### Finding the biaxial strain in the (0001) plane that sets the maximum zone-centre phonon frequency without LO shift of SnSe2 (CdI2 type)

The task is to find the biaxial strain in the (0001) plane at which SnSe2 (CdI2 type) has a maximum zone-centre phonon frequency without LO shift of 239.0 cm⁻¹, within 1.0 cm⁻¹. Each trial is a revPBE+D3(BJ) calculation in VASP 6.6.1. It should be borne in mind that the computations are limited to -1.2, 0, +1.2 and +2.4 %.

A first calculation at 0 % yields 246.1 cm⁻¹. This is too high, and a single run cannot tell us which way to go, so a second run is made at +2.4 %. It gives 232.1 cm⁻¹. A straight line through the last two runs reaches the target at about +1.2 %. The nearest available setting is +1.2 %, which gives 239.2 cm⁻¹. This meets the target of 239.0 cm⁻¹ within the tolerance, and the search ends after three runs.